The aim was to find, among 14 crystals with the cubic perovskite structure, a crystal with a Young's modulus of 76 GPa within 10 GPa. Calculations used PBE in VASP, one candidate after another.

The table below lists the mean nearest-neighbour distance of each candidate from earlier calculations.

| candidate | mean nearest-neighbour distance (Å) |
|---|---|
| SrZrO3 | 2.2604 |
| AlRuO3 | 2.0054 |
| TlPbI3 | 3.4357 |
| PbTiO3 | 2.1488 |
| RuPbO3 | 2.1579 |
| SrTiO3 | 2.1338 |
| CsPbF3 | 2.6532 |
| LiPbI3 | 3.4352 |
| KPdF3 | 2.3282 |
| AlBiO3 | 2.0506 |
| SrHfO3 | 2.2407 |
| TiGeO3 | 2.1021 |
| MgTaO3 | 2.1655 |
| TlHgCl3 | 2.8876 |

We guided the choice by a trend seen in earlier results for crystals with the cubic perovskite structure. Those with a larger mean nearest-neighbour distance mostly show a lower Young's modulus.

SrTiO3 was calculated first. It gives 269 GPa. The value is too high. The next candidate, TlHgCl3, has a larger mean nearest-neighbour distance of 2.8876 Å and gives 24 GPa. A straight line through the last two results puts the target at a mean nearest-neighbour distance of about 2.7276 Å. Of the remaining candidates, CsPbF3 comes nearest (2.6532 Å). It gives 44 GPa. A linear estimate places the target near a mean nearest-neighbour distance of 2.2782 Å. The closest remaining candidate is SrZrO3, with 2.2604 Å, which gives 225 GPa. To lower the result, we chose KPdF3, whose mean nearest-neighbour distance is larger (2.3282 Å). This gives 54 GPa. The search ends here with no result. The mean nearest-neighbour distance sought lies between 2.2604 Å and 2.3282 Å, as follows from the computed values and the search rule. None of the uncomputed candidates falls in this window. The closest result remains that of KPdF3, at 54 GPa, against a target of 76 GPa.